A target electron affinity among films that contain phosphorus

Calculations with PBE in Quantum ESPRESSO are made, candidate by candidate, to find which of 12 films that contain phosphorus reaches an electron affinity of 4.549 eV within 0.060 eV.

The band gap of each candidate is known from earlier calculations and is listed below.

| candidate | crystal structure | film | band gap (eV) |
|---|---|---|---|
| SrZnPF(100) | P4/nmm | 6.1 Å | 0.761 |
| Al2PN(100) | P-4m2 | 16.0 Å | 0.721 |
| InP(110) | zinc blende | 12.6 Å | 0.989 |
| AlGa2P3(11-20) | P3m1 | 3.9 Å | 2.024 |
| Ga2In2AsPN2(11-20) | – | 7 Å, P at the surface | 0.194 |
| Pb2PF(11-20) | R-3m | 4.2 Å | 1.095 |
| Ga3SbAsP(100) | Imm2 | 4.1 Å | 0.844 |
| BaMg2P2(11-20) | P-3m1 | 13.2 Å | 1.459 |
| Cd2Si2As3P(11-20) | – | 8 Å, P at the surface | 0.405 |
| AlIn4As3P2(11-20) | R3m | 4.2 Å | 1.765 |
| AlInSbP(11-20) | P3m1 | 8.5 Å | 0.924 |
| In5As4P(100) | I-4m2 | 4.3 Å | 1.440 |

Among films that contain phosphorus, a larger band gap has mostly gone with a smaller electron affinity in earlier results. The choice of candidate is guided by this. The first candidate is AlIn4As3P2(11-20), with a calculated electron affinity of 3.571 eV. With the result too low, AlInSbP(11-20) is calculated next, as its band gap of 0.924 eV is smaller. The value obtained is 3.939 eV. As the last value lies below the target, Cd2Si2As3P(11-20), with a smaller band gap of 0.405 eV, follows. It yields 4.579 eV. This crystal is therefore the one sought, and the search ends after three runs.